**Screening films with (100) faces for a chosen value of ionisation energy**

We search 12 films with (100) faces for an ionisation energy of 5.34 eV, within 0.10 eV, calculating one candidate at a time with LDA in Quantum ESPRESSO 7.5.

The following table gives the band gap of every candidate, as found in earlier calculations.

| candidate | crystal structure | film | band gap (eV) |
|---|---|---|---|
| In3AsP2(100) | Imm2 | 8.3 Å | 1.06 |
| ZnHgF4(100) | Cmmm | 3.5 Å | 0.70 |
| Li2HfO3(100) | C2/m | 18.7 Å | 4.14 |
| BaCuTeF(100) | P4/nmm | 4.3 Å | 0.81 |
| TiO2(100) | C2/m | 17.3 Å | 2.81 |
| Hf3Ti2O10(100) | – | 9 Å, Ti at the surface | 1.55 |
| Zn5TeS4(100) | I-4m2 | 7.7 Å | 1.37 |
| In5SbAs2P2(100) | I-4m2 | 8.6 Å | 0.64 |
| In4Se3(100) | Pnnm | 12.1 Å | 0.16 |
| ZnGeN2(100) | Pna2_1 | 13.5 Å | 1.09 |
| HfTiO4(100) | I-4m2 | 5.8 Å | 2.57 |
| MgZn2O3(100) | C2/m | 13.4 Å | 0.55 |

For films with (100) faces, earlier results indicate that the band gap and the ionisation energy mostly rise together, with a larger band gap going with a higher ionisation energy. We let this guide the search.

1. For the first candidate, ZnGeN2(100), the calculation gives 5.73 eV.
2. The value is too high. A smaller band gap should help, so we take In5SbAs2P2(100), whose band gap is 0.64 eV, and obtain 4.91 eV.
3. The linear estimate from the last two results is a band gap of roughly 0.88 eV. Among those left, BaCuTeF(100), at 0.81 eV, is nearest, and its calculation gives 3.67 eV.
4. This goes against the rule of thumb, since BaCuTeF(100) lands further from the target. Other things than the band gap matter too, and the search carries on. Since the result is below the target, we turn to a crystal with a larger band gap, namely In3AsP2(100) (1.06 eV). It gives 5.27 eV.

This is the crystal we were looking for, so the search ends here after four runs.